Setting the volume per atom of MnCl2 (R-3m) with the biaxial strain in the (001) plane: a worked example

Which biaxial strain in the (001) plane gives MnCl2 (R-3m) a volume per atom of 22.211 Å³? We accept any result within 0.060 Å³. To find out, we run rVV10 calculations in the unnamed code. Keep in mind that only a few settings are available. They are -3.6, -2.4, -1.2 and 0 %.

The first run is at 0 %. It gives 22.686 Å³.

The current value is too high. Here the physics helps, since stretching a crystal usually gives it more volume. The next setting is therefore -2.4 %. It gives 22.030 Å³.

From the last two runs, a linear estimate gives about -1.7 %. The nearest available setting is -1.2 %. It yields 22.355 Å³.

The search ends without a match. The target is 22.211 Å³. It lies between the results for -2.4 % and -1.2 %, which are neighbouring settings. Neither result is within the tolerance. -1.2 % comes closest, with 22.355 Å³. By linear interpolation, the target would be reached at about -1.7 %.